Tuning the mean nearest-neighbour distance of SiC (wurtzite) by varying the pressure

For SiC (wurtzite), which pressure gives a mean nearest-neighbour distance of 1.861 Å, to within 0.001 Å? Calculations with Vashishta, run in LAMMPS, will tell us. Calculations can only be run at the following settings: 0, 1.5, 3 and 6 GPa.

Starting at 0 GPa, we obtain 1.876 Å. The value so far is too high. Since pressure usually brings the atoms closer together, the next setting should be 1.5 GPa, which gives 1.872 Å. A straight line through the last two runs reaches the target at about 5.6 GPa. The nearest available setting is 6 GPa, which gives 1.861 Å. That is within the tolerance, so the search finishes after three runs.